The question here is which strain along [001] under uniaxial stress gives Sr2NbAlO6 (P4/mmm) a density of 5.47 g/cm³, within 0.01 g/cm³. I calculated it with PBEsol in VASP 6.6.1. I have -2, -1, 0, +1 and +2 % to choose from when setting up runs, and nothing in between.

Starting at 0 %, I get 5.43 g/cm³. The result so far is too low. Since stretching a crystal usually lowers its density, I moved to -2 %, which gives 5.50 g/cm³. Drawing a straight line through the last two results puts the target near -1.1 %. So next is -1 %, giving 5.47 g/cm³. The target of 5.47 g/cm³ is met within the tolerance, and the search stops.